Ba2LaRuO6 (P-1): finding the biaxial strain in the (100) plane that gives a chosen maximum zone-centre phonon frequency without LO shift

At what biaxial strain in the (100) plane does the maximum zone-centre phonon frequency without LO shift of Ba2LaRuO6 (P-1) reach 730.9 cm⁻¹, within 0.8 cm⁻¹? Calculations with PBEsol in the unnamed plane-wave code answer this question. The available runs are limited to -0.5, 0, +0.5 and +1 %.

At −0.5 %, the calculation yields 733.1 cm⁻¹. The opening run sat at one end of the range of settings. Its value is too high. This leaves only the settings on one side. The search continues with +0.5 %, which yields 725.0 cm⁻¹.

The last two runs define a straight line. It meets the target at roughly −0.23 %, so the next run is at 0 %. The value is 729.2 cm⁻¹. No available setting meets the target of 730.9 cm⁻¹. The two neighbouring settings −0.5 % and 0 % give results on either side of it. Both miss the tolerance. The nearest result is that of 0 %, which gives 729.2 cm⁻¹. Linear interpolation places the target at about −0.22 %.